Tuning the density of Li2MgMn3O8 (R-3m) by strain along [0001] under uniaxial stress

Calculations with PET-OMat-S in UPET are used to find the strain along [0001] under uniaxial stress that gives Li2MgMn3O8 (R-3m) a density of 3.89 g/cm³, with a tolerance of 0.01 g/cm³. Runs are available at -2.4, -1.2, 0, +1.2 and +2.4 % and at no intermediate or further settings.

Starting at +1.2 %, the calculated value is 3.79 g/cm³. It is known that stretching a crystal usually lowers its density. With the current value too low, this points to 0 % as the next setting. The run gave 3.82 g/cm³. A linear estimate from the last two results gives about -2.8 %. The closest setting that can be used is -2.4 %, and it gives 3.88 g/cm³. This is within the tolerance, so the search ends after three runs.

The table below lists all runs described above in the order in which they were carried out.

```
strain (%)	density (g/cm³)
1.2	3.79
0	3.82
-2.4	3.88
```